This memo covers a search through 13 crystals of space group Imm2 for a minimum optical phonon frequency of 56.56 cm⁻¹, with a tolerance of 2.00 cm⁻¹. I run PBE calculations in VASP on one candidate at a time.

The candidates and their bulk moduli, taken from earlier calculations, are listed below.

<table>
<tr><th>candidate</th><th>bulk modulus (GPa)</th></tr>
<tr><td>Al3Ga2As2P3</td><td>74</td></tr>
<tr><td>Zn5Te2SeS2</td><td>55</td></tr>
<tr><td>Al3Sb2As</td><td>54</td></tr>
<tr><td>AlGaInAs3</td><td>58</td></tr>
<tr><td>Al4InSb5</td><td>47</td></tr>
<tr><td>AlGa2In2Sb5</td><td>42</td></tr>
<tr><td>Zn2CdTeS2</td><td>54</td></tr>
<tr><td>AlIn2SbAs2</td><td>50</td></tr>
<tr><td>TaNbP2</td><td>196</td></tr>
<tr><td>Al3As2P</td><td>72</td></tr>
<tr><td>Al5SbAs3P</td><td>66</td></tr>
<tr><td>Ga5SbP4</td><td>68</td></tr>
<tr><td>Al2Ga3AsP4</td><td>76</td></tr>
</table>

I picked the candidate using earlier results for crystals of space group Imm2, where the minimum optical phonon frequency is mostly higher when the bulk modulus is higher.

I began with Zn2CdTeS2. Its minimum optical phonon frequency comes out as 47.23 cm⁻¹. Since the result is below the target, I picked a crystal with a higher bulk modulus: Al5SbAs3P, at 66 GPa. It gives 60.22 cm⁻¹. The value lies above the target, which points to a lower bulk modulus. The next candidate is AlGaInAs3, with 58 GPa, and it yields 57.44 cm⁻¹. The result meets the target value 56.56 cm⁻¹, so this is the crystal I was looking for.